A worked example: setting the in-plane stress of Al5Ga3As8 (P3m1) through the biaxial strain in the (11-20) plane

The task is to find the biaxial strain in the (11-20) plane at which Al5Ga3As8 (P3m1) has an in-plane stress of 1.686 GPa, allowing a deviation of 0.300 GPa. To do so, we perform calculations with PBE in GPAW 26.7.0. The calculations can be carried out only at the following settings: -2.4, -1.2, +1.2 and +2.4 %.

At −1.2 %, the calculated value is −1.693 GPa. Our result is too low, and we use what is known to decide the next step. As more stretching needs more tensile stress, the appropriate setting is +2.4 %. With it we obtain 3.189 GPa. A straight line through the last two results reaches the target at about +1.3 %. The nearest available setting is +1.2 %, which gives 1.639 GPa. With this result the target is met within the tolerance. In total the search required three runs.